The aim of this part was to find the strain along [001] under uniaxial stress at which the volume per atom of CsBiO3 (cubic perovskite) reached 16.081 Å³, within 0.010 Å³. To answer this, calculations were run with PBEsol in Quantum ESPRESSO. Calculations could be done only for the settings -2.4, -1.6, -0.8 and 0 %, and no values between or beyond these were available.

The first setting tried was 0 %, and the result was 16.363 Å³. At this point the value was too high. From physics, stretching a crystal usually gives it more volume. Following this, -1.6 % was run next and gave 16.180 Å³.

A straight line through the last two runs reached the target at about -2.47 %. The nearest available setting was -2.4 %, which gave 16.087 Å³. The result was within the tolerance, and the search ended here after three runs.

The following table summarises the runs described above in the order in which they were performed.

```
strain (%)  volume per atom (Å³)
0                         16.363
-1.6                      16.180
-2.4                      16.087
```